## Which pressure gives FeNiP2Br2 (Pm) the lattice parameter c we want?

Calculations with PET-MAD-S 1.6, run in UPET, are used here to find the pressure that brings the lattice parameter c of FeNiP2Br2 (Pm) to 5.5870 Å within 0.0050 Å. The calculations can only be run at a fixed set of settings: 0, 3, 6 and 9 GPa.

At 3 GPa, the starting point, the result is 5.6190 Å.

It is well established that pressure usually shortens the lattice parameters. Given that the current value is too high, 6 GPa is the natural next choice, and it yields 5.5852 Å.

With that, the target of 5.5870 Å is met within the tolerance after two runs.

Interpolated between the calculated points, the setting for exactly 5.5870 Å comes to about 5.84 GPa.